Our aim is a volume per atom of 18.60 Å³ for CsLuS2O8 (C2/m), within 0.02 Å³, by choosing the biaxial strain in the (100) plane. We find the right setting through PBE+D3(BJ) calculations done with CP2K 2026.2. For this question, results are available only for 0, +0.5, +1 and +1.5 %.

The first run, at +0.5 %, gives 18.47 Å³. We know that stretching a crystal usually gives it more volume. With the current value too low, this points to +1.5 % as the next setting, and the run there gives 18.72 Å³. By a linear estimate through the last two runs, the target lies near +1.02 %. The run at +1 %, the nearest available setting, gives 18.60 Å³. This is within the tolerance, so the search ends here.